The aim was to find the biaxial strain in the (0001) plane at which the density of Ga (R-3m) reached 5.443 g/cm³, within 0.010 g/cm³. This was determined by calculations with r2SCAN in VASP. Only the settings -2.25, -1.5, -0.75 and 0 % were accessible to the calculations.

The initial setting was 0 %, for which 5.349 g/cm³ was obtained. The current value was too low, and because stretching a crystal usually lowers its density, the search turned to the side this implied. At -1.5 % the result was 5.478 g/cm³. A straight line through the last two results reached the target at about -1.09 %. The nearest available setting was -0.75 %, which gave 5.415 g/cm³. Between the neighbouring settings -1.5 % and -0.75 % the value passed the target of 5.443 g/cm³, yet both results remained outside the tolerance. Setting -0.75 % gave the closest value, 5.415 g/cm³, and a straight line through the two results reached the target near -1.08 %.

All runs from the preceding account are collected in the table below, in chronological order.

<table>
<tr><th>strain (%)</th><th>density (g/cm³)</th></tr>
<tr><td>0</td><td>5.349</td></tr>
<tr><td>-1.5</td><td>5.478</td></tr>
<tr><td>-0.75</td><td>5.415</td></tr>
</table>